## The mean nearest-neighbour distance of crystals that contain copper and how to select by it

In this exercise we search among 12 crystals that contain copper for one whose mean nearest-neighbour distance is 2.2095 Å within 0.0200 Å. Each candidate is calculated in turn with r2SCAN in VASP.

The mean atomic mass is already known for every candidate and is listed in the table below.

```json
[
  {"candidate": "In3Cu3Sn2", "structure": "P4mm", "mean atomic mass (u)": 96.56},
  {"candidate": "Ba2Cu2AsP", "structure": "P-6m2", "mean atomic mass (u)": 84.61},
  {"candidate": "Cu2Ag2TeSe", "structure": "P4mm", "mean atomic mass (u)": 91.57},
  {"candidate": "BeCu2SnSe4", "structure": "I-42m", "mean atomic mass (u)": 71.34},
  {"candidate": "Cu3AsS4", "structure": "I-42m", "mean atomic mass (u)": 49.23},
  {"candidate": "InCdCuO3", "structure": "P3m1", "mean atomic mass (u)": 56.46},
  {"candidate": "CuTe", "structure": "P6_3/mmc", "mean atomic mass (u)": 95.57},
  {"candidate": "InNi2Cu", "structure": "F-43m", "mean atomic mass (u)": 73.94},
  {"candidate": "TaCu3Se3S", "structure": "R3m", "mean atomic mass (u)": 80.07},
  {"candidate": "Cu8SbAs3", "structure": "Amm2", "mean atomic mass (u)": 71.24},
  {"candidate": "Y4Zn2CuIr", "structure": "R-3m", "mean atomic mass (u)": 92.77},
  {"candidate": "Cu3Te2", "structure": "P4mm", "mean atomic mass (u)": 89.17}
]
```

Earlier results for crystals that contain copper show that those with a higher mean atomic mass mostly have a larger mean nearest-neighbour distance, and we use this to guide the choice among the candidates.

Beginning with BeCu2SnSe4, we find 2.3404 Å.

The value lies above the target, so the next candidate should have a lower mean atomic mass. We take InCdCuO3, with 56.46 u, and obtain 2.2022 Å.

This is the crystal we were looking for, and it took two runs to find it.